**Selecting from crystals that contain tellurium by their shear moduli**

Calculations with SevenNet-l3i5, carried out in SevenNet for one candidate after another, are used to find which of 10 crystals that contain tellurium has a shear modulus of 57.8 GPa within 1.0 GPa. As a starting point, the mean nearest-neighbour distance of each candidate is taken from earlier calculations and shown in the table.

```
candidate      structure  mean nearest-neighbour distance (Å)
AgSbTeSe            P3m1                                 2.96
Mn2Cd2Te3Se         P3m1                                 2.88
Mg6WTeO12            R-3                                 1.97
ZnHgTeSe            Pmm2                                 2.62
Sn3Te2S            P-3m1                                 3.07
ThTeO             P4/nmm                                 2.72
Fe2Te3S               Pm                                 2.39
Al2TeSeS              Cc                                 2.39
CdTe         zinc blende                                 2.87
La2TeSO2            C2/m                                 2.43
```

Within crystals that contain tellurium, earlier results show the shear modulus mostly falling as the mean nearest-neighbour distance rises, so that a larger mean nearest-neighbour distance points to a lower shear modulus. This guides the selection.

The first candidate is La2TeSO2, whose shear modulus comes out at 29.8 GPa. Being too low, the value points to a smaller mean nearest-neighbour distance. Accordingly, Mg6WTeO12 (1.97 Å) is calculated next, giving 58.1 GPa. Here the target of 57.8 GPa is met, and the crystal in question has been found after two runs.